## Which of the point defects in crystals that contain nitrogen meets the defect formation energy requirement

Out of 15 point defects in crystals that contain nitrogen, one with a defect formation energy of 1.927 eV is wanted, within 0.300 eV. The defect formation energy of each candidate is calculated separately, with PET-OMat-S+D3(BJ) in UPET. The table below lists the outward shift of the neighbours of every candidate, taken from earlier calculations.

| candidate | crystal structure | defect | mean outward shift of neighbours (Å) |
|---|---|---|---|
| SiGeSnN4 | P2_1/m | Ge vacancy, cell of 27 atoms | 0.022 |
| YSc3InN5 | Cm | N vacancy (next to 2 In and 4 Sc), cell of 29 atoms | 0.026 |
| AlBPN | P-6m2 | P vacancy, cell of 47 atoms | -0.340 |
| GaAl3N4 | P-43m | Al vacancy, cell of 31 atoms | 0.186 |
| Al3Ga2InN6 | Cm | Al vacancy (site 2 of 3), cell of 35 atoms | 0.213 |
| Y2Sc3N5 | I4/mmm | N vacancy (next to 1 Sc and 5 Y), cell of 49 atoms | 0.070 |
| AlGaPN | Pmn2_1 | Ga-on-P antisite, cell of 32 atoms | 0.098 |
| YSc2In2N5 | R-3m | In-on-Sc antisite, cell of 30 atoms | 0.057 |
| Al3InN4 | Cm | N vacancy (site 3 of 4), cell of 31 atoms | -0.034 |
| Si3Ge3N8 | R-3m | Ge-on-Si antisite (4-fold site), cell of 28 atoms | 0.069 |
| YSc2InN4 | I-4m2 | Y vacancy, cell of 31 atoms | 0.074 |
| Y2Sc2AlN5 | R-3m | Sc vacancy, cell of 29 atoms | 0.163 |
| GaIn3N4 | R3m | N vacancy (site 1 of 4), cell of 31 atoms | -0.086 |
| Sc2AlIn2N5 | R3m | In-on-Al antisite, cell of 40 atoms | 0.114 |
| Ga2PN | P3m1 | N-on-P antisite (site 2 of 3), cell of 36 atoms | -0.289 |

Earlier results for point defects in crystals that contain nitrogen show that those with a larger outward shift of the neighbours mostly have a higher defect formation energy. This guides the choice of candidates.

1. We start with the N vacancy in YSc3InN5, which gives 2.576 eV.
2. The result is above the target. We therefore move to a crystal with a smaller outward shift of the neighbours, namely the Ge vacancy in SiGeSnN4 (0.022 Å), which gives 9.068 eV.
3. Against expectation, the Ge vacancy in SiGeSnN4 lies further from the target. The outward shift of the neighbours alone does not decide the outcome, so the search goes on. Since the value is too high, the next choice is the N-on-P antisite in Ga2PN, with a smaller outward shift of the neighbours of -0.289 Å. The result is -0.754 eV.
4. The result is below the target. We therefore move to a crystal with a larger outward shift of the neighbours, namely the N vacancy in GaIn3N4 (-0.086 Å), which gives 1.104 eV.
5. From the last two results, a straight line reaches the target at an outward shift of the neighbours of roughly 0.004 Å. The remaining candidate closest to this is the N vacancy in Al3InN4, at -0.034 Å, and it gives 2.217 eV.

That value is close enough to 1.927 eV, so this crystal is the one sought, found after five runs.